## Selecting from crystals of space group I4/mmm that contain sulfur by formation energy

Our task is to find, among 9 crystals of space group I4/mmm that contain sulfur, a crystal with a formation energy of -0.5937 eV/atom, within 0.0200 eV/atom. Each candidate is calculated in turn with vdW-DF-C09, using SIESTA 5.4.2.

Earlier calculations provide the volume per atom for each of the candidates, and we collect these values in the table that follows.

```
candidate  volume per atom (Å³)
ZnGe4S5                    19.1
HgGe4S5                    19.9
Ge4PbS5                    21.4
Mg5Te4S                    24.7
CdGe4S5                    19.8
Sn5Te4S                    30.6
W2S5O                      22.9
CaGe4S5                    20.5
Cd5Te4S                    26.1
```

Among crystals of space group I4/mmm that contain sulfur, a larger volume per atom has mostly gone together with a higher formation energy in earlier results. We use this trend to decide which candidate to try next.

We start with HgGe4S5, whose formation energy comes out as -0.5534 eV/atom.

Since the result is too high, ZnGe4S5 comes next. Its volume per atom of 19.1 Å³ is smaller. The calculation gives -0.5909 eV/atom.

This crystal thus meets the target of -0.5937 eV/atom within the tolerance, and the search is complete after two runs.